### On the choice of share of Se replaced by Te that gives SrSe (rock salt) a desired density

Calculations with PBEsol in VASP 6.6.1 are used to determine the share of Se replaced by Te at which SrSe (rock salt) attains a density of 4.953 g/cm³, to within 0.020 g/cm³. It should be kept in mind that the available settings are restricted to 0, 25, 50, 75 and 100 %, and no calculation can be performed between or beyond them.

Starting at 25 %, one obtains 4.704 g/cm³.

Being too low, this calls for a change of setting, but its direction cannot be told from one run. A second run at 50 % gives 4.780 g/cm³.

The change was in the right direction but fell short, and a run at 75 %, further along, gives 4.857 g/cm³.

Moving on in the same direction, as the last step did not go far enough, we reach 100 %, where the calculation gives 4.941 g/cm³.

The value is within the tolerance, so the search stops at this point.